# Finding a crystal with a given density among crystals that contain silicon

We want to find, among 14 crystals that contain silicon, one with a density of 10.2 g/cm³, give or take 0.3 g/cm³. Candidates are calculated one after another with SevenNet-0 in SevenNet. We already have the mean atomic mass for all the candidates. It is given in the table below.

```
candidate    structure  mean atomic mass (u)
TiSi3O8          P-4m2                    22
VW2Si6            Fmmm                    65
Si2PbN4          I-42d                    46
ZnCdSi2Bi4         I-4                   134
VCo2NiSi2       Pmc2_1                    47
Si3GeO8          P-4m2                    24
Ta2W2Si5Ge3         Pm                    91
CaIrSi3           I4mm                    63
HfSi2GeO8           Cm                    36
MgSiP2           I-42d                    29
RuSi             P2_13                    65
MgZnSiSe4         C2/m                    62
Cu2HgSiTe4       I-42m                   108
PdPt3Si3Ge          Pm                   106
```

Among crystals that contain silicon, a higher mean atomic mass has mostly gone with a higher density in earlier results. We use this to choose the next candidate.

1. The search begins with HfSi2GeO8, giving 5.5 g/cm³.
2. Since the value is too low, a crystal with a higher mean atomic mass comes next. That is Ta2W2Si5Ge3, at 91 u, and it yields 10.1 g/cm³.

This crystal is the one sought, which ends the search after two runs.